For MoS2 (P6_3/mmc) we are looking for the share of S replaced by Se that gives a density of 5.047 g/cm³, with a tolerance of 0.090 g/cm³. The calculations use vdW-DF-C09 in SIESTA. The list of possible settings is short: 0, 25, 50, 75 and 100 %. Nothing outside that list can be run.

First we try 100 %. The result is 6.973 g/cm³. Since the first run sat at one end of the range and its value was already too high, there is only one direction left to go. So we move to 75 %, which gives 6.576 g/cm³. The direction was right, the step was too small. So we continue to 25 % and get 5.644 g/cm³. We keep going in the same direction, to 0 %, since the last step didn't reach the target. The result is 5.110 g/cm³. That falls within the tolerance, so we are done.